Which of the films with (100) faces that contain oxygen has the wanted ionisation energy

Using TPSS in VASP, we calculate the ionisation energy of 10 films with (100) faces that contain oxygen one at a time until one reaches 1.9 eV, within 0.2 eV. The calculations use crystal structures that had already been relaxed with another method, r2SCAN. Each candidate has already had its band gap calculated, and these earlier results are summarised below.

```
candidate       crystal structure    film  band gap (eV)
HfO2(100)                  rutile  12.0 Å           4.23
SrZrO3(100)                  Pnma   8.7 Å           3.70
CuBiSeO(100)               P4/nmm   7.8 Å           0.55
SrCaTi2O6(100)              I-42m  10.8 Å           2.66
RbO(100)                     Immm   8.3 Å           1.04
LaLuO3(100)                P2_1/m  11.9 Å           3.49
SiGeO4(100)                  Cmmm  15.3 Å           3.14
HfSnO4(100)                P2_1/m  11.3 Å           2.28
CsRbO2(100)                  Imm2  10.5 Å           1.04
ThSO(100)                  P4/nmm   5.9 Å           2.56
```

For films with (100) faces that contain oxygen, earlier results indicate that the band gap and the ionisation energy mostly rise together, with a larger band gap going with a higher ionisation energy. We let this guide the search. We start with LaLuO3(100) and obtain an ionisation energy of 5.2 eV. The result is too high, so we pick RbO(100), which has a smaller band gap of 1.04 eV. Its calculation gives 1.9 eV. We have therefore found the crystal in question and can stop here.